Target density of Cu6SbAsS8 (Pm) and the biaxial strain in the (100) plane that yields it

Using VASP 6.6.1 with PBE, we locate the biaxial strain in the (100) plane at which Cu6SbAsS8 (Pm) reaches a density of 4.635 g/cm³ to within 0.010 g/cm³. The available settings are limited to -2.4, -1.2, 0, +1.2 and +2.4 %.

A first run at 0 % gives a value of 4.478 g/cm³. We know that stretching a crystal usually lowers its density. As the present value is too low, the search continues with -1.2 % and obtains 4.553 g/cm³.

From a straight line through the two most recent runs, the target lies at roughly -2.5 %. At -2.4 %, the closest available setting, we find 4.629 g/cm³. The search therefore ends after three runs, since the result falls within the tolerance.